Here the search runs over 9 films with (110) faces that contain fluorine. The aim is an ionisation energy of 6.63 eV, within 0.10 eV, and each candidate is calculated separately with PBEsol in the unnamed code.

The following table gives, for each candidate, the mean nearest-neighbour distance obtained in earlier calculations.

| candidate | crystal structure | film | mean nearest-neighbour distance (Å) |
|---|---|---|---|
| La2SeNF(110) | C2/m | 11.4 Å | 2.44 |
| Cs2SiF6(110) | Fm-3m | 12.5 Å | 2.00 |
| Cs3AlF6(110) | Fm-3m | 9.8 Å | 2.16 |
| SrF2(110) | – | 8 Å, Sr at the surface | 2.41 |
| K2SiF6(110) | Fm-3m | 5.7 Å | 1.92 |
| KF(110) | rock salt | 15.0 Å | 2.59 |
| HfNF(110) | half-Heusler | 5.4 Å | 2.15 |
| K2NaAlF6(110) | Fm-3m | 8.6 Å | 2.02 |
| SrPbF4(110) | – | 8 Å, Pb at the surface | 2.40 |

Among films with (110) faces that contain fluorine, a larger mean nearest-neighbour distance has mostly gone together with a lower ionisation energy in earlier results, and the search makes use of this.

We begin with KF(110) and obtain 5.64 eV.

The result lies below the target. We therefore turn to a crystal with a smaller mean nearest-neighbour distance, namely SrF2(110) (2.41 Å), and obtain 6.61 eV.

Its result lies within the tolerance of the target, so this is the crystal sought, found after two runs.